For Zr4HfO10 (R-3m), the effective electron mass depends on the pressure. The aim is to find the setting that gives 0.73 mₑ within a tolerance of 0.01 mₑ, and PBEsol calculations in the unnamed plane-wave code are used for this. Calculations can be carried out at the following settings only: 0, 5, 10, 15 and 20 GPa.

The first run, at 5 GPa, gives 0.79 mₑ. A value above the target is obtained, and a second point is needed to see the trend. At 10 GPa, the result is 0.77 mₑ.

A straight line through the last two runs reaches the target at about 20.0 GPa. The nearest available setting is 20 GPa, which gives 0.73 mₑ. Since this lies within the tolerance, no further run is needed.